There are 11 candidates, all crystals that contain zirconium. The goal is a formation energy of -1.4655 eV/atom, with a tolerance of 0.0300 eV/atom. Calculations use PBE+D3(BJ) in GPAW 26.7.0, one crystal at a time.

For every candidate, the mean atomic mass is already known:

| candidate | structure | mean atomic mass (u) |
|---|---|---|
| ZrHfNbS6 | P3m1 | 61.7 |
| ZrHfSe2S2 | Pm | 82.0 |
| ZrHfNbTe6 | Cm | 125.4 |
| Zr4Hf3TaS16 | P3m1 | 66.4 |
| ZrHfTe2SeS | Pm | 106.0 |
| Zr3TiSe8 | Pmm2 | 79.4 |
| ZrTiSnSe6 | Cm | 81.3 |
| ZrTaW2S8 | Pmm2 | 74.7 |
| Zr4Se3S5 | Pm | 63.5 |
| ZrW3Se5S3 | P3m1 | 94.5 |
| ZrHf2TiBr4N4 | Fmm2 | 72.6 |

Earlier results for crystals that contain zirconium show a trend. Those with a higher mean atomic mass mostly have a higher formation energy. This guides the choice. First up: ZrW3Se5S3, with a calculated formation energy of -0.8021 eV/atom. The result is too high. Next is ZrHfNbS6, with a lower mean atomic mass (61.7 u). It gives -1.4826 eV/atom. This is the crystal sought. The search ends.